Calculations with PBE, run in GPAW 26.7.0, are used to find the thickness of a film with (001) faces at which Ti2N (I4_1/amd) has a surface energy of 1.868 J/m² to within 0.006 J/m². Runs can be performed only at 4.4, 6.7, 8.9 and 11.1 Å.

The first run, at 11.1 Å, gives 1.884 J/m².
The first run used a setting at one end of the available range, and its value was too high. Only settings on one side therefore remain, and the next is 8.9 Å, which gives 1.882 J/m².
The direction is right, the step too small. A run further on, at 4.4 Å, yields 1.708 J/m².
Since the results at 4.4 Å and 8.9 Å bracket the target, 6.7 Å is tried next and gives 1.866 J/m².
That is close enough to 1.868 J/m², and the search finishes here.